# Screening crystals of space group R-3m that contain selenium for a target band gap

Which of 10 crystals of space group R-3m that contain selenium has a band gap of 1.58 eV, to within 0.03 eV? To answer this, the band gap is calculated candidate by candidate with PBEsol, using GPAW 26.7.0.

Earlier calculations provide the volume per atom for every candidate, and these values are collected in the table below.

| candidate | volume per atom (Å³) |
|---|---|
| Hg2SeS | 21.7 |
| MnSe | 18.6 |
| BaMgSe2 | 27.2 |
| LuTlSe2 | 26.7 |
| In2Ni3Se2 | 16.6 |
| Zn2SeS | 17.0 |
| MgPbSe2 | 24.3 |
| Ge2SeS | 20.2 |
| Cd2SeS | 20.9 |
| MgCdSe2 | 21.3 |

In earlier results for crystals of space group R-3m that contain selenium, those with a larger volume per atom have mostly shown a larger band gap too, and the selection of candidates relies on this.

For Hg2SeS, with which the search opens, the result is 0.00 eV.

The result is below the target, so we continue with BaMgSe2, a candidate with a larger volume per atom (27.2 Å³), and obtain 1.59 eV.

With this value inside the tolerance, the crystal sought has been found, and the search ends after two runs.